Among 8 crystals that contain tantalum, we look for one with an effective electron mass of 1.077 mₑ ± 0.030 mₑ. Candidates are calculated one by one with revPBE in SIESTA. Known minimum direct gaps of the candidates, from earlier calculations:

```
candidate	structure	minimum direct gap (eV)
LaTi2TaO8	I-4m2	2.57
NaLiTaNbO6	R3	3.14
RbLiTa2O6	Amm2	2.94
TaTl3Se4	I-43m	2.29
LaTaGe2O8	I-4m2	2.80
TaGaC2	P6_3mc	1.13
Ta3N5	Cmcm	1.48
LuYTa2O8	P2	4.41
```

Earlier results for crystals that contain tantalum show that those with a larger minimum direct gap mostly have a larger effective electron mass. This guides the choice.

The search starts with TaTl3Se4, which gives 0.939 mₑ. Since the value is too low, the next candidate has a larger minimum direct gap: LaTi2TaO8, with 2.57 eV. Result: 1.095 mₑ. This crystal meets the target 1.077 mₑ, and the search ends.